### On the share of Si replaced by Al required for a given density of states near the Fermi level of TiSi2 (Cmcm)

For TiSi2 (Cmcm), the share of Si replaced by Al is sought at which the density of states near the Fermi level comes to 0.43 states/eV per atom, within 0.02 states/eV per atom. Each run is a calculation with PBE in VASP 6.6.1. The structures used here are those obtained from a previous relaxation with PBEsol. The set of settings at which calculations were possible is limited to 0, 37.5, 50, 75 and 100 %.

A first run is made at 0 %, giving 0.28 states/eV per atom. A value that is too low at an extreme setting leaves only one direction open. Accordingly, 50 % was examined next, and it gave 0.49 states/eV per atom.

A straight line through the last two results reaches the target at about 36 %. The nearest available setting is 37.5 %, which gives 0.44 states/eV per atom. This value meets the target of 0.43 states/eV per atom within the tolerance, so no further runs are required.

The runs described above are collected in the following table, in the order in which they were carried out.

```
share replaced (%)  DOS within 0.4 eV of the Fermi level (states/eV per atom)
0                                                                        0.28
50                                                                       0.49
37.5                                                                     0.44
```